### Strain along [1-100] under uniaxial stress as a route to a target volume per atom in SiGe (wurtzite)

The aim is to find the strain along [1-100] under uniaxial stress at which SiGe (wurtzite) has a volume per atom of 21.147 Å³, within 0.010 Å³. Each run is a PET-MAD-S 1.6 calculation in UPET. A run can be set up at -2.25, -1.5, -0.75 and 0 %, but not at any other setting.

The first run, at 0 %, gives 21.408 Å³. The current result is too high, and stretching a crystal usually gives it more volume. The search therefore continues with -1.5 %, which gives 21.228 Å³. A straight line through the last two runs reaches the target at about -2.18 %. The nearest available setting is -2.25 %, which gives 21.140 Å³. That lies within the tolerance around the target of 21.147 Å³. The search stops here.